There are 14 crystals that contain boron to choose from. We want one with a formation energy of −0.58 eV/atom, give or take 0.05 eV/atom. We calculate one candidate at a time with rVV10 in VASP 6.6.1.

Below is the volume per atom of each candidate. These numbers are from earlier calculations.

```
candidate,volume per atom (Å³)
InHgB2C2 (P-3m1),13.3
GaB2N3 (R32),11.1
AlB2N3 (P-6m2),10.9
FeBN2 (P-6m2),11.2
GaB3P2N2 (Pmm2),14.0
AlB2SbN2 (Cm),16.2
GaBP2 (P-6m2),21.2
ScB2N3 (R32),11.6
BN (P-6m2),9.0
AlB2PN2 (Cm),13.7
AlB2AsN2 (Cm),14.5
AlBCS (P3m1),12.2
GaB2P3 (Imm2),14.5
Al2In2BN5 (R3m),12.0
```

Earlier results for crystals that contain boron show a trend. Those with a larger volume per atom mostly have a higher formation energy. I used this to choose the next candidate.

1. We start with AlBCS. The result is 0.11 eV/atom.
2. Since the result is too high, we look for a smaller volume per atom. BN has 9.0 Å³. Its result is −1.34 eV/atom.
3. From the last two results, a straight line suggests a volume per atom near 10.7 Å³. We take AlB2N3, whose volume per atom is 10.9 Å³. The result is −0.60 eV/atom.

The value is close enough to −0.58 eV/atom. This crystal is the answer.